We determine the biaxial strain in the (10-10) plane at which the minimum direct gap of K3CO3F (R-3c) reaches 3.94 eV, within 0.01 eV, using PBE calculations in GPAW 26.7.0. Calculations are available only at -2, -1, 0, +1 and +2 %.

Starting at 0 %, we obtain 3.88 eV. This is below the target, and a single run does not show which way to move, so a second run is made at -2 %. It gives 4.01 eV. A straight line through the last two runs reaches the target at about -0.9 %. The nearest available setting, -1 %, gives 3.94 eV. The target of 3.94 eV is thus met within the tolerance, and the search stops here.